**Candidates for a given formation energy from crystals of space group Cm that contain sulfur**

The goal is to find, among 10 crystals of space group Cm that contain sulfur, a crystal with a formation energy of -0.90 eV/atom. A deviation of 0.02 eV/atom is accepted. The formation energy of each candidate is computed separately with MACE-MPA-0 in MACE.

The table below gives the volume per atom of each candidate, taken from earlier calculations.

| candidate | volume per atom (Å³) |
|---|---|
| Zr2Sn2SeS7 | 24.648 |
| Sn4TeSe2S5 | 26.282 |
| Mg2ZnHgS4 | 21.613 |
| Zn3Sn2Se4S | 23.596 |
| ZnPb3Se2S2 | 32.958 |
| K2Pt4Se3S3 | 25.100 |
| Cd3SeS2 | 27.568 |
| Hg2SeS | 29.061 |
| Sn4Se5S3 | 26.414 |
| ZrSn3Se2S6 | 25.150 |

Within crystals of space group Cm that contain sulfur, the volumes per atom and formation energies from earlier results mostly rise together. A larger volume per atom thus points to a higher formation energy. This guides which candidate is tried next.

The search begins with Sn4TeSe2S5, which gives a formation energy of -0.33 eV/atom. Too high, so we move to a smaller volume per atom. The candidate is Mg2ZnHgS4, at 21.613 Å³. The calculation yields -0.88 eV/atom. This crystal fulfils the target of -0.90 eV/atom. The search is complete.